At which biaxial strain in the (001) plane does the in-plane stress of Li2CN2 (I4/mmm) come to −0.71 GPa, to within 0.07 GPa? This question is addressed through r2SCAN calculations carried out in VASP. Runs are possible at -1, -0.5, +0.5 and +1 % and at no other settings.

The initial run was made at +1 % and produced 0.72 GPa. Because more stretching needs more tensile stress, a value that is too high indicates which side of the range to pursue. The run at −0.5 % was chosen on that basis and yields −0.35 GPa. A linear estimate from the last two results places the target at about −1.00 %. The run was made at −1 %, the closest setting available, and yielded −0.72 GPa. The search is therefore complete, having required three runs in total.